The goal is to find, among 9 crystals that contain aluminium, one with a density of 4.5 g/cm³ to within 0.1 g/cm³. We compute the density candidate by candidate, using r2SCAN+rVV10 in VASP. For every candidate, we already know the mean atomic mass, listed here:

| candidate | structure | mean atomic mass (u) |
|---|---|---|
| AlO | CsCl type | 21.5 |
| AlNi | CsCl type | 42.8 |
| TiAl3 | Pmm2 | 32.2 |
| TiAl | WC type | 37.4 |
| Al2O3 | R-3c | 20.4 |
| Al2Cu | I4/mcm | 39.2 |
| AlN | P6_3/mmc | 20.5 |
| AlCo | CsCl type | 43.0 |
| AlCo3 | Cu3Au type | 50.9 |

Earlier results for crystals that contain aluminium show that those with a higher mean atomic mass mostly have a higher density, so we use that to choose.

We start with AlNi, whose density comes out as 6.1 g/cm³. That is too high, so a crystal with a lower mean atomic mass comes next: TiAl3, with a mean atomic mass of 32.2 u. It gives 3.4 g/cm³. A linear estimate from the last two results suggests a mean atomic mass of roughly 36.5 u. The nearest remaining candidate is TiAl, with 37.4 u, and it gives 3.8 g/cm³. The result lies below the target. The next candidate therefore has a higher mean atomic mass, namely Al2Cu at 39.2 u, and gives 4.5 g/cm³. So this is the crystal we were looking for.